Which of 16 crystals that contain gallium has a minimum direct gap of 3.232 eV, within 0.100 eV? Calculations with RPBE in GPAW answer this, one candidate at a time. The crystal structures used here had been relaxed beforehand with PBE. The candidates are listed below together with their mean atomic mass, which is known already.

```
candidate           mean atomic mass (u)
LuAlGa2O6 (R3)                      43.7
GaInN2 (Cm)                         53.1
GaInP2 (R3m)                        61.6
Sc3Al3Ga2N8 (P3m1)                  29.2
AlGa2InO6 (Cm)                      37.7
GaAsO4 (P3_121)                     34.8
ScGaIn2O6 (R3)                      44.0
Ga3In4BN8 (Pm)                      49.5
AlGaO3 (Cm)                         28.9
GaPO4 (P3_121)                      27.4
AlGa2InSe6 (Cm)                     75.5
Al5GaN6 (P3m1)                      24.1
LiGaS2 (R3m)                        35.2
AlGa2InS6 (Cm)                      47.4
Ga2O3 (C2/m)                        37.5
Be2GaN2Cl (P-6m2)                   25.2
```

Earlier results for crystals that contain gallium show that those with a higher mean atomic mass mostly have a smaller minimum direct gap. This guides the choice among the candidates. We begin with AlGa2InS6, for which the calculation gives 1.403 eV. The value is below the target, and the next candidate is therefore AlGaO3, whose mean atomic mass of 28.9 u is lower. Its result is 3.220 eV. The value lies within the tolerance, so this is the crystal the search was meant to find.